## Screening of films that contain chromium for a prescribed net spin moment per atom

From 9 films that contain chromium, a crystal with a net spin moment per atom of 0.242 μB, within 0.040 μB, is to be found. Candidates are calculated singly with LDA in SIESTA. For each candidate, the mean nearest-neighbour distance from previous calculations is shown in the table below.

\begin{tabular}{lrrr}
\hline
candidate & crystal structure & film & mean nearest-neighbour distance (Å) \\
\hline
CrPtSbAs(10-10) & – & 7 Å, As at the surface & 2.609 \\
CrPtSb2(10-10) & – & 7 Å, Sb at the surface & 2.688 \\
CrPtSbP(10-10) & – & 7 Å, P at the surface & 2.542 \\
Sr2CrO4(001) & I4/mmm & 18.8 Å & 2.063 \\
CrTe(10-10) & – & 10 Å, Te at the surface & 2.742 \\
CrPtBiSb(10-10) & – & 7 Å, Bi at the surface & 2.704 \\
Cr3Te2Se(10-10) & – & 10 Å, Se at the surface & 2.699 \\
Cr3Te2S(10-10) & – & 10 Å, S at the surface & 2.651 \\
CrGeTe2(001) & Pnnm & 4.0 Å & 2.712 \\
\hline
\end{tabular}

Among films that contain chromium, a larger mean nearest-neighbour distance has mostly been found together with a larger net spin moment per atom in earlier calculations, and the search is guided accordingly.

1. CrPtSb2(10-10) is calculated first, giving 0.788 μB.
2. The result is too high. CrPtSbP(10-10), whose mean nearest-neighbour distance is smaller at 2.542 Å, follows and gives 0.749 μB.
3. Too high. A smaller mean nearest-neighbour distance is chosen next, that of Sr2CrO4(001) (2.063 Å), which yields 0.258 μB.

This crystal is therefore the one that was sought, and the search ends.